## Tuning the Fermi velocity of CuIr (WC type) through the biaxial strain in the (0001) plane

At which biaxial strain in the (0001) plane does the Fermi velocity of CuIr (WC type) come to 2.818 ×10⁵ m/s, within 0.010 ×10⁵ m/s? This is answered with calculations using r2SCAN in GPAW. At settings other than 0, +0.75, +1.5 and +2.25 %, no runs could be done.

A first run at 0 % results in 3.110 ×10⁵ m/s.

With the first run at the limit of the range and its value too high, only the settings on the far side were left to try. +0.75 % came next and gave 3.004 ×10⁵ m/s.

From a straight line through the last two runs, the target should be reached near +2.07 %. The run at +2.25 %, the nearest available setting, gives 2.825 ×10⁵ m/s.

This is within the tolerance, so the search ended after three runs.